# Finding the pressure that gives TiAl (P4/mmm) a chosen bulk modulus

We want the pressure at which TiAl (P4/mmm) has a bulk modulus of 136 GPa, within 1 GPa. To find it, runs are made with PBEsol in VASP. Only the settings 0, 2, 4, 6 and 8 GPa are available for calculation.

A first calculation at 0 GPa yields 121 GPa. With the first run already at an end of the range and its value too low, there was just one direction left to go. Moving that way to 2 GPa gave 128 GPa. A straight line through the last two runs reaches the target at about 4.3 GPa. The nearest available setting is 4 GPa, which gives 136 GPa. The result falls within the tolerance, so no further runs are needed. In all, three runs were made.

The following table summarises each run in turn, in the order in which the calculations were done.

| pressure (GPa) | bulk modulus (GPa) |
|---|---|
| 0 | 121 |
| 2 | 128 |
| 4 | 136 |